# Biaxial strain in the (001) plane required for a target volume per atom in Cs2Sn2I3Br3 (Pmmm)

Calculations with MACE-MPA-0+D3(BJ) in MACE 0.3.16 determine the biaxial strain in the (001) plane at which Cs2Sn2I3Br3 (Pmmm) has a volume per atom of 42.68 Å³, to within 0.10 Å³. Runs are available only at -1.5, -0.75, 0, +0.75 and +1.5 %.

Run 1 at 0 % yields 43.27 Å³. Current result: too high. Because stretching a crystal usually gives it more volume, the search moves to -1.5 %. Result: 42.16 Å³. A straight line through the last two runs reaches the target at about -0.80 %. The nearest available setting, -0.75 %, gives 42.72 Å³. The result lies within tolerance. Total: three runs.